The task is to find the biaxial strain in the (001) plane at which the mean nearest-neighbour distance of ZrZnAgC2 (I-4m2) reaches 2.146 Å, within 0.001 Å. revPBE calculations in GPAW 26.7.0 provide the answer. We can run calculations only at -2.4, -1.6, -0.8 and 0 %.

We start at -1.6 % and obtain 2.138 Å.

The current result is too low, and stretching a crystal usually moves its atoms apart. The search therefore tries -0.8 % next and obtains 2.142 Å.

A linear estimate from the last two results points to roughly 0.00 %, so the next run goes to 0 %, the closest available setting, and returns 2.146 Å.

That result meets the tolerance, and the search ends after three runs.